# Biaxial strain in the plane normal to [001] needed for a given shortest interatomic distance in MoS2 (3R-MoS2 type)

Target: a shortest interatomic distance of 2.400 Å ± 0.001 Å for MoS2 (3R-MoS2 type). Setting varied: biaxial strain in the plane normal to [001]. Method: r2SCAN+rVV10, run in the unnamed plane-wave code. Only the settings -4.13, -1.86, -0.99, -0.54, 0 and +4.24 % are available for runs.

The search starts at 0 %, which gives 2.403 Å. -1.86 % is chosen next, because the value is too high and stretching a crystal usually moves its atoms apart. It gives 2.391 Å.

A straight line through the last two runs reaches the target at about -0.47 %. The nearest available setting is -0.54 %, which gives 2.400 Å. This lies within the tolerance of the target, so no further run is needed. Total: three runs.